This example asks at which biaxial strain in the (001) plane the volume per atom of CdGeH2O4 (Pm) equals 9.28 Å³, to within 0.02 Å³. We answer it by calculations in SevenNet with SevenNet-l3i5. Calculations are available only at the following settings: -3, -2, -1 and 0 %.

At 0 %, the first calculation gives 9.39 Å³.

The value so far is too high. Since stretching a crystal usually gives it more volume, the next setting should lie on the side this indicates, so we try −2 %. It gives 9.16 Å³.

A linear estimate from the last two runs puts the target at about −1.0 %. The nearest setting we can use is −1 %, and it gives 9.27 Å³.

The search therefore ends after three runs, since the result is within the tolerance.

The runs described above are set out in the next table, in the same order in which they were carried out.

\begin{tabular}{lr}
\hline
strain (\%) & volume per atom (Å³) \\
\hline
0 & 9.39 \\
-2 & 9.16 \\
-1 & 9.27 \\
\hline
\end{tabular}